At which shear strain between [11-20] and [1-100] does the minimum direct gap of RbYO2 (R-3m) reach 5.466 eV, within 0.004 eV? Calculations with HSE06@PBE in GPAW 26.7.0 answer this. All crystal structures were first relaxed with a different method, namely PBEsol, and then used in these calculations. Calculations are available only at the following settings: 0, +1.12, +2.25 and +3.38 %.

A first calculation at 0 % yields 5.495 eV. The first run used a setting at one end of the available range, and its value came out too high. Only the settings on one side of it therefore remain, and the next is +1.12 %, which gives 5.468 eV. This is close enough to the target, and no further run is needed.